## Searching over the biaxial strain in the (001) plane for a wanted minimum direct gap of MgTe (rock salt)

Our goal is a minimum direct gap of 2.07 eV for MgTe (rock salt), within 0.01 eV, and the setting we can change is the biaxial strain in the (001) plane. We find it by running PBEsol calculations in VASP. We cannot choose any setting we like here. The only ones we can run are 0, +0.5, +1 and +1.5 %.

As a starting point we choose 0 %, and the calculation gives 2.25 eV. A value that is too high at an extreme setting narrows the search a good deal: only the settings on one side are left. Following this, we move on to +0.5 %. The calculation gives 2.19 eV. The last two runs define a straight line, and that line reaches the target near +1.50 %. The closest setting on offer is +1.5 %. It gives 2.06 eV. That result lies within the tolerance, and we can stop here. The search took three runs.